For TaNbCN (R3m), the biaxial strain in the (10-10) plane is varied until the volume per atom comes within 0.03 Å³ of 11.44 Å³, with each setting calculated in CP2K at the PBE level. Runs are possible at the following settings only: -2, -1, 0, +1 and +2 %.

The first run is made at 0 % and gives 11.12 Å³.

The next setting is +2 %, since the value so far is too low and stretching a crystal usually gives it more volume. The run with +2 % returns 11.42 Å³. This is within the tolerance around the target of 11.44 Å³, and the search is ended after two runs.